The task is to find the biaxial strain in the (001) plane that gives CuIr2 (I4/mcm) a density of 18.42 g/cm³, to within 0.03 g/cm³. The runs use PBEsol in VASP. Calculations are available only at the following settings: -2, -1, 0, +1 and +2 %.

The first run, at +2 %, gives 18.04 g/cm³. The value so far is too low. Since stretching a crystal usually lowers its density, the next run moves to +1 %, which gives 18.24 g/cm³.

The last two runs, joined by a straight line, point to about +0.1 %. The run at 0 %, the nearest setting, gives 18.43 g/cm³. Here the result meets the tolerance, and the search ends.

For reference, the runs are repeated below in the sequence in which they were performed.

```
strain (%)	density (g/cm³)
2	18.04
1	18.24
0	18.43
```